This part of the data set records a search for the biaxial strain in the (11-20) plane that brings the density of Y2O3 (R-3c) to 5.11 g/cm³, to within 0.01 g/cm³, using calculations with PBE in VASP 6.6.1. Runs can be carried out at -2.4, -1.6, -0.8 and 0 % and at no other settings.

The first run, at -0.8 %, gives 5.13 g/cm³. The value so far was too high, and since stretching a crystal usually lowers its density, the search moved to 0 %, which gave 5.08 g/cm³. No available setting gives a result within the tolerance of the target. The two neighbouring settings -0.8 % and 0 % bracket 5.11 g/cm³, and the closer of them, -0.8 %, gives 5.13 g/cm³. A straight line between their results would reach the target at about -0.48 %.